For CdZnS2 (P3m1), the biaxial strain in the (0001) plane is to be found at which the strain normal to the plane equals 0.77 % to within 0.10 %. The question is answered by calculations with PBEsol, using VASP 6.6.1. No settings other than -2, -1, +1 and +2 % were considered in the calculations.

A first run is made at +2 %. It gives -1.48 %.

The next run used +1 %, which gave -0.74 %. This setting was chosen on the side indicated by physics, since a crystal that is stretched in a plane usually gets thinner across it and the preceding value was too low.

A linear estimate through the last two results gives about -1.0 %. The closest available setting, -1 %, is used next and yields 0.74 %.

This value lies within the tolerance, so the search was concluded after three runs.